Crystals that contain zinc: looking for a chosen formation energy

We look for a crystal with a formation energy of -1.50 eV/atom, give or take 0.05 eV/atom, among 10 crystals that contain zinc. The formation energy is computed for one candidate after another, with PBEsol in GPAW 26.7.0.

Earlier calculations give the mean nearest-neighbour distance of each candidate, listed below.

| candidate | structure | mean nearest-neighbour distance (Å) |
|---|---|---|
| ZnCdSnO4 | Pmma | 2.028 |
| MgZnTe2 | Cm | 2.669 |
| Mg3ZnTe4 | P-43m | 2.698 |
| MgZn3Cd4O8 | P1 | 2.021 |
| MgZn3Cd2O6 | R3 | 1.997 |
| Ti6ZnNi | Pm-3 | 2.495 |
| Mg5ZnBiAsP2 | Amm2 | 2.513 |
| MgZn3Cl8 | Immm | 2.405 |
| ZnPbSe2 | P3m1 | 2.557 |
| Zn2Pb2Te2SeS | P3m1 | 2.570 |

Earlier results for crystals that contain zinc show that those with a larger mean nearest-neighbour distance mostly have a higher formation energy, which helps choose where to look next.

We start with Zn2Pb2Te2SeS, which gives a formation energy of -0.34 eV/atom. The value lies above the target, and MgZn3Cd2O6, whose mean nearest-neighbour distance of 1.997 Å is smaller, is tried next. The result is -1.48 eV/atom. That fits the target of -1.50 eV/atom, so this crystal is the answer.